Which of 9 crystals of space group R-3m that contain carbon has a minimum optical phonon frequency of 189.08 cm⁻¹, within 6.00 cm⁻¹? We calculate the minimum optical phonon frequency with SevenNet-0 in SevenNet 0.13.0, one candidate after another.

Each candidate comes with a known mean atomic mass, collected in the table below.

```
candidate,mean atomic mass (u)
TiNb2C,61.42
ScZrC2,40.05
ZrTaCN,74.55
SiC,20.05
HfNbC2,73.85
In4C3,70.76
Hf5Al2C3,98.24
Zr4HfP3C2,66.03
Zr4HfC2O3,61.54
```

Earlier results for crystals of space group R-3m that contain carbon show that those with a higher mean atomic mass mostly have a lower minimum optical phonon frequency. This guides the choice of candidates.

The search starts at Zr4HfC2O3, whose minimum optical phonon frequency is 34.82 cm⁻¹. To bring the result up, we take a crystal with a lower mean atomic mass, namely ScZrC2 at 40.05 u. Its result is 191.03 cm⁻¹. The value lies within the tolerance, so this is the crystal in question and no further candidates need checking.